**Locating a target effective electron mass for Rb2Pd3Te4 (Fddd) by varying the share of Rb replaced by K**

At what share of Rb replaced by K does the effective electron mass of Rb2Pd3Te4 (Fddd) come to 0.449 mₑ, within a tolerance of 0.006 mₑ? This is settled by calculations at the WC level in SIESTA 5.4.2. The calculations start from structures that had been relaxed with PBE. Calculations are, however, available only at 25, 50, 75 and 100 %, so the answer must be drawn from these settings alone.

The calculation at 25 % returns 0.574 mₑ. At the extreme setting tried first, the value came out too high. This leaves only the settings on one side of it, and of these 50 % is the next to be tried, yielding 0.515 mₑ. Taking the last two results to lie on a straight line gives an estimate of about 78 %, and the run is made at the nearest available setting, 75 %. It gives 0.460 mₑ.

The change was in the right sense but too small, and 100 %, beyond the last setting, is tried next. This yields 0.446 mₑ. The target of 0.449 mₑ is thereby met to within the tolerance, and the search stops here. Interpolation indicates that exactly 0.449 mₑ lies at about 94.6 %.